For ScAlGaN3 (I4mm), we seek the biaxial strain in the (001) plane giving a minimum direct gap of 0.69 eV, with a tolerance of 0.01 eV, from PBEsol calculations carried out in VASP 6.6.1. Calculations are available only at -3, -2, -1 and 0 %.

A first run at -2 % returns 0.65 eV.

Since the result falls short of the target and the direction of change is not yet known, a second run follows at -1 %, yielding 0.69 eV. This value falls within the tolerance, and no further runs are needed.